# Data on Ga3In2SbAs4 (Cm): share of Ga replaced by Al and the resulting lattice parameter b

The aim is to find the share of Ga replaced by Al at which the lattice parameter b of Ga3In2SbAs4 (Cm) reaches 4.1831 Å, to within 0.0002 Å. The lattice parameter b is calculated with PET-OMAD-S in UPET 0.3.1. Calculations are available only at the following settings: 0, 33.3, 66.7 and 100 %.

At 100 %, the first run yields 4.1935 Å. The first run was made at a setting at one end of the range, and its value was too high, so only settings on one side remain. The next run therefore uses 66.7 %, which gives 4.1924 Å.

Continuing in the same direction, the next run is made at 33.3 %, and gives 4.1838 Å. That moved towards the target without reaching it, so the search goes further, to 0 %, which gives 4.1832 Å. This is within the tolerance, and the search ends after four runs.

Below, the runs set out above are listed in full, in the order in which they were made.

| share replaced (%) | b (Å) |
|---|---|
| 100 | 4.1935 |
| 66.7 | 4.1924 |
| 33.3 | 4.1838 |
| 0 | 4.1832 |